The task: find one of 8 crystals of space group Fmm2 whose volume per atom is 8.69 Å³, within 0.50 Å³. We calculate candidates one by one with PBEsol in VASP. The mean atomic mass needs no new calculation. The table shows it for each candidate.

| candidate | mean atomic mass (u) |
|---|---|
| Ag2AuSb3 | 129.66 |
| TaV7N8 | 40.60 |
| Rb2Ti2Au2PN3 | 73.36 |
| Ga3InSb2As2 | 89.67 |
| TaWMo | 153.58 |
| Fe4Co6NiPt | 69.23 |
| Zn2Al3In | 54.42 |
| Ti3TaZn2Si2 | 63.94 |

Earlier data on crystals of space group Fmm2 show a trend. Those with a higher mean atomic mass mostly also have a larger volume per atom. We let this trend guide the search. We start with Ga3InSb2As2. The result is 26.93 Å³. We need a lower value, so we move to a lower mean atomic mass. TaV7N8 has 40.60 u and gives 8.69 Å³. This is within the tolerance of the target, and the search stops after two runs.